Finding the strain along [11-20] under uniaxial stress that gives ZrTa5C6 (P-3m1) a desired volume per atom

At which strain along [11-20] under uniaxial stress does the volume per atom of ZrTa5C6 (P-3m1) come to 11.36 Å³, within 0.01 Å³? We settle this by calculations with r2SCAN in VASP 6.6.1. Calculations are available only at the following settings: -1, 0, +1 and +2 %.

A first calculation at 0 % yields 11.43 Å³. The value so far is too high. Since stretching a crystal usually gives it more volume, the next setting to try is -1 %, which gives 11.36 Å³. This is close enough to 11.36 Å³ to end the search, which took two runs in total.